**Setting the volume per atom of MgZnSnO4 (Imma) by adjusting the biaxial strain in the (001) plane**

The target is a volume per atom of 11.46 Å³ for MgZnSnO4 (Imma), with a tolerance of 0.01 Å³, and the setting to be varied is the biaxial strain in the (001) plane. The calculations are done with rigid-ion Morse in LAMMPS. The calculations are possible at the settings 0, +1, +2 and +3 % and at no others.

The initial run is made at +1 % and gives 11.54 Å³.

Stretching a crystal usually gives it more volume, as is known from physics. With the current value too high, this fixes the side on which the next setting lies, and 0 % was therefore run. Its result was 11.46 Å³. This is within the tolerance, and the search ends here after two runs.